Screening crystals that contain aluminium for a prescribed formation energy

The question to be answered is which of 11 crystals that contain aluminium has a formation energy of −0.305 eV/atom, within 0.040 eV/atom. The formation energy is calculated for one candidate at a time with PET-OMat-S+D3(BJ) in UPET 0.3.1.

For each candidate, the mean nearest-neighbour distance has been calculated previously. These values are collected in the table.

```
candidate    structure  mean nearest-neighbour distance (Å)
Ga3AlAs4            Pc                               2.4568
Al5As2P3         I-4m2                               2.3917
MgAl2Se4          R-3m                               2.3963
Al4As3P          P-43m                               2.4078
Sc3AlN4           C2/m                               2.1306
YAlSe3            Imma                               2.5839
Al3InN4           Cmmm                               2.0623
Y2Al3B3N8           Pm                               1.7398
InAlN2            P3m1                               1.9544
Al6SbAs3P2          Cm                               2.4200
AlGa2In3Sb6       P3m1                               2.7181
```

The selection is guided by earlier results for crystals that contain aluminium, in which a larger mean nearest-neighbour distance mostly accompanies a higher formation energy. The first candidate is Al4As3P, and its formation energy is found to be −0.448 eV/atom. Since the result falls short of the target, the next candidate should have a larger mean nearest-neighbour distance. Ga3AlAs4 is chosen (2.4568 Å), and −0.320 eV/atom is obtained. This result is within the tolerance of the target, so the search among the crystals is complete.